This page records a search for the biaxial strain in the (0001) plane that brings the volume per atom of HfS2 (CdI2 type) to 20.166 Å³ (tolerance 0.030 Å³), using LDA as implemented in GPAW 26.7.0. Calculations are available only at -1.5, -1, -0.5 and 0 %.

The value obtained at 0 %, the starting point, is 20.695 Å³. So far the value is too high. It is known that stretching a crystal usually gives it more volume. The search therefore continues with -1 %, and the result is 20.350 Å³. According to a straight line through the last two values, the target should be met at roughly -1.53 %. The run at -1.5 %, the nearest setting available, gives 20.177 Å³. The tolerance is satisfied with this run, which concludes the search after three runs.

The complete set of runs, in the order in which they were made, is given in the following table.

```
strain (%)	volume per atom (Å³)
0	20.695
-1	20.350
-1.5	20.177
```